Target: an energy of the first bright exciton of 7.38 eV for CSO (R3m), within 0.06 eV. The setting varied is pressure, and each run is carried out with G0W0+BSE in VASP. Before these calculations, all structures had been relaxed with HSE06+D3. No intermediate settings are available, as runs are limited to 0, 0.5, 1 and 2 GPa.

At 0 GPa, the initial run yields 7.58 eV.

The first run used a setting at the end of the available range, and its result was too high. Only settings on one side therefore remain, and the next to try is 1 GPa, which gives 7.51 eV.

The change was in the right direction but too small, so we go further, to 2 GPa, which yields 7.21 eV.

The workflow reports no suitable setting. The target, 7.38 eV, falls between the results of the adjacent settings 1 GPa and 2 GPa, and neither is within the tolerance. 1 GPa is the closer, giving 7.51 eV. A linear estimate puts the crossing at about 1.43 GPa.